**Search among crystals of space group I4mm for a crystal with a given formation energy**

Using VASP with r2SCAN+rVV10, I determine which of 8 crystals of space group I4mm has a formation energy of −1.427 eV/atom, to within 0.080 eV/atom, by calculating one candidate after another.

For every candidate I already have the mean atomic mass:

```
candidate      mean atomic mass (u)
ZrWO5                            51
SrPb3O4                          97
TiWO5                            45
CaLaAlO4                         39
SrLaAlO4                         45
BaLaAlO4                         52
Ba2SrCaTi4O12                    39
SnPb3O4                         101
```

For crystals of space group I4mm, earlier results show the mean atomic mass and the formation energy mostly rising together: a higher mean atomic mass, a higher formation energy. I choose the candidates with this in mind.

1. I begin with SrPb3O4 and obtain a formation energy of −1.667 eV/atom.
2. With the result below the target, I go to a higher mean atomic mass and calculate SnPb3O4 (101 u). It gives −1.413 eV/atom.

This crystal is the one I was looking for, so the search ends here.